Finding the pressure that gives FeNi2Ir (Pmm2) a target net spin moment per atom

At which pressure does the net spin moment per atom of FeNi2Ir (Pmm2) come to 0.962 μB, within 0.004 μB? To answer this, PBE calculations are run in VASP 6.6.1 at several settings. Calculations are possible at 0, 3, 6 and 12 GPa. Settings in between these values are not covered.

The first run, at 0 GPa, gives 1.046 μB. With the first run at the edge of the available settings already too high, the search can only continue in one direction. It proceeds to 6 GPa, where the result is 1.004 μB.

A straight line through the last two runs reaches the target at about 12.0 GPa. The nearest available setting is 12 GPa, which gives 0.964 μB. That is close enough to the target of 0.962 μB, and the search stops after three runs.